A target maximum zone-centre phonon frequency without LO shift among crystals of space group Amm2

Which of these 12 crystals of space group Amm2 has a maximum zone-centre phonon frequency without LO shift of 219 cm⁻¹, give or take 10 cm⁻¹? We go through them one by one, computing the maximum zone-centre phonon frequency without LO shift with PET-OMat-S in UPET.

The table below gives the mean atomic mass, which we already have for each candidate.

| candidate | mean atomic mass (u) |
|---|---|
| HfTi3Si8 | 45.56 |
| CuAg11Sn4 | 107.81 |
| LaZrGa2Pb2 | 130.66 |
| Zr2CoAg | 87.31 |
| Ga4SbAs2P | 72.68 |
| Hf3CoNi2P3 | 89.41 |
| SrTiZnNi2 | 63.65 |
| HfSi3Ge2C2 | 54.00 |
| Fe3CoCuPd | 66.07 |
| CoPd5Ge3 | 89.88 |
| Co7Cu3 | 60.32 |
| AuBiS2 | 117.52 |

Among earlier results for crystals of space group Amm2, those with a higher mean atomic mass mostly have a lower maximum zone-centre phonon frequency without LO shift, so that is what guides the choice here.

1. The first candidate is LaZrGa2Pb2, with a maximum zone-centre phonon frequency without LO shift of 183 cm⁻¹.
2. The value is too low. The next choice is therefore AuBiS2, which has a lower mean atomic mass of 117.52 u, and its result is 223 cm⁻¹.

So this is the crystal we were looking for.